Target: a mean nearest-neighbour distance of 2.0888 Å for SrTiO3 (I4/mcm), within 0.0004 Å, reached by adjusting the strain along [001] under uniaxial stress. Method: PBEsol, in VASP. Calculations are available only at the following settings: -1.5, 0, +1.5 and +3 %.

The first run, at 0 %, gives 2.0880 Å. The present result is too low, and stretching a crystal usually moves its atoms apart. This points to +3 % as the next setting. There the value comes out at 2.0927 Å.

The target lies between the results at 0 % and +3 %, so the next run is at +1.5 %, between the two. It gives 2.0898 Å. The search ends without a match. Between 0 % and +1.5 % there is no further setting, and the target of 2.0888 Å lies between their results. Neither is close enough. The nearer result belongs to 0 %, namely 2.0880 Å. Interpolating linearly, the target would be reached at about +0.7 %.